Using Quantum ESPRESSO 7.5 with PBEsol, we look for the pressure at which the change in volume per atom of CoMo2 (fluorite) comes to −2.47 %, to within 0.09 %. At settings other than 1.5, 3, 4.5 and 6 GPa, no runs can be done.

With 3 GPa as the starting point, the value is −1.29 %. One point cannot show which way lowers the value, so a second run is made at 4.5 GPa: −1.89 %. Drawing a straight line through the last two points puts the target near 6.0 GPa, so 6 GPa comes next and gives −2.45 %. The target of −2.47 % is met within the tolerance, and the search is complete after three runs.